The aim is to find the biaxial strain in the (0001) plane at which MoB2 (R-3m) has a density of 7.12 g/cm³, to within 0.01 g/cm³. Calculations were carried out with PBEsol in the unnamed plane-wave code. The available settings are limited to 0, +0.5, +1 and +1.5 %.

The value obtained at 0 %, the starting point, is 7.23 g/cm³. So far the value is too high. It is known that stretching a crystal usually lowers its density. The search therefore continues with +1 %, and the result is 7.12 g/cm³. As this lies within the tolerance around the target value, 7.12 g/cm³, the search stops here after two runs.